## Tuning the density of Ba3Mo2O7 (I4/mmm) through the biaxial strain in the (110) plane

At which biaxial strain in the (110) plane does the density of Ba3Mo2O7 (I4/mmm) reach 7.106 g/cm³, within 0.010 g/cm³? We answer this with a series of vdW-DF-cx calculations in SIESTA. Runs were possible at -3, -2, -1 and 0 % and at no other settings, which limits the question to these points.

Starting at 0 %, the calculation returns 6.833 g/cm³. The value so far was too low. Because stretching a crystal usually lowers its density, the next run used -2 %, which gave 7.010 g/cm³.

Following a linear estimate of about -3.1 % from the last two runs, we take the closest available setting, -3 %, which gives 7.100 g/cm³. That is close enough to the target of 7.106 g/cm³, and the search is complete after three runs.